**A screen of films with (001) faces that contain sulfur for a desired surface energy**

Calculations with PBE in Quantum ESPRESSO 7.5 are used to search 12 films with (001) faces that contain sulfur for one whose surface energy comes to 0.37 J/m², allowing a deviation of 0.04 J/m², with one candidate calculated at a time. The table below gives the mean nearest-neighbour distance of the candidates, taken from earlier calculations.

```
candidate       crystal structure    film  mean nearest-neighbour distance (Å)
ReTeS(001)                  F-43m  15.3 Å                               2.4854
ZrSO(001)                   P2_13  11.5 Å                               2.1921
CuS(001)                     Cmcm  13.7 Å                               2.2179
KMnS2(001)                   C2/c   7.3 Å                               2.4547
SnS2(001)                   Fd-3m   5.3 Å                               2.4979
MnS2(001)                    Pa-3   5.5 Å                               2.2409
OsS2(001)                    Pa-3  11.3 Å                               2.2794
MnS(001)                rock salt   5.1 Å                               2.5254
Cr3S4(001)                   C2/m  10.8 Å                               2.2726
BaAg2SnS4(001)               I222   4.2 Å                               2.5231
Co2SbAsS2(001)               P2_1  11.5 Å                               2.2833
Hf2S3O(001)                  P2_1   6.6 Å                               2.2118
```

Previous results for films with (001) faces that contain sulfur suggest an opposing trend: where the mean nearest-neighbour distance is larger, the surface energy is mostly lower, and the search draws on this.

The first crystal calculated is KMnS2(001), which gives 0.53 J/m².

Since this is too high, a crystal with a larger mean nearest-neighbour distance is taken next: SnS2(001), with a mean nearest-neighbour distance of 2.4979 Å, which gives 0.28 J/m².

A linear estimate based on the last two results suggests a mean nearest-neighbour distance of about 2.4823 Å. Of the remaining crystals, ReTeS(001) (2.4854 Å) lies nearest to this, and its result is 0.48 J/m².

Across the three runs carried out, no crystal met the requirement. The guiding rule and the values already obtained indicate that the desired mean nearest-neighbour distance should lie between 2.4854 Å and 2.4979 Å, and because none of the untried candidates falls inside these bounds, the search was brought to an end. The nearest value was found for SnS2(001), namely 0.28 J/m².